## Finding a crystal with a given minimum direct gap among crystals of space group Cm

The question was which of 8 crystals of space group Cm had a minimum direct gap of 0.218 eV, within 0.009 eV. We calculated the minimum direct gap one candidate at a time, with LDA in PySCF. All the crystal structures had been relaxed beforehand with PBEsol, and those were the structures the calculations used.

The mean atomic mass of every candidate was already known and was listed as follows.

```
candidate     mean atomic mass (u)
Cd3HgTe4                     131.0
Sn2Pb8Te5Se5                 146.4
Ge3SnTe2Se2                   93.7
Li2HgSiTe3S                   82.2
Ge2TeS                        76.2
Ag2HgSiTe3S                  107.4
Ge2SnTe2Se                    99.7
Ge2SeS                        64.1
```

Earlier results for crystals of space group Cm showed that those with a higher mean atomic mass mostly had a smaller minimum direct gap. We used that to guide the choice.

Our first calculation was for Ag2HgSiTe3S and gave a minimum direct gap of 0.327 eV. To bring the value down, the next pick had a higher mean atomic mass. It was Cd3HgTe4, whose mean atomic mass was 131.0 u, and the result was 0.213 eV. So this was the crystal we had been looking for.